**Searching crystals of two elements for a wanted band gap**

We looked for a crystal among 10 crystals of two elements whose band gap is 5.1 eV, within 0.1 eV, calculating one candidate at a time using PBE+D3 in ABINIT. Structures were relaxed with PBE+D3(BJ) first, and the properties were then calculated on those fixed structures with a different method.

The candidates are listed below together with their mean atomic mass, which was already available.

| candidate | mean atomic mass (u) |
|---|---|
| InTe (P6_3/mmc) | 121 |
| AlCl3 (C2/m) | 33 |
| GaS (P6_3mc) | 51 |
| SnS2 (CdI2 type) | 61 |
| InSe (P-6m2) | 97 |
| Bi2Te3 (R-3m) | 160 |
| CdI2 (P-3m1) | 122 |
| PbI2 (R-3m) | 154 |
| GaSe (P6_3/mmc) | 74 |
| ZnCl2 (P4_2/nmc) | 45 |

For crystals of two elements, previous calculations suggest a simple rule: where the mean atomic mass is higher, the band gap is mostly smaller. The next candidate is picked accordingly.

A first calculation for ZnCl2 yields a band gap of 3.8 eV. The result lies below the target. We therefore moved to a lower mean atomic mass and tried AlCl3 (33 u), which gives 5.1 eV. The search is finished: this is the crystal that was sought, found after two runs.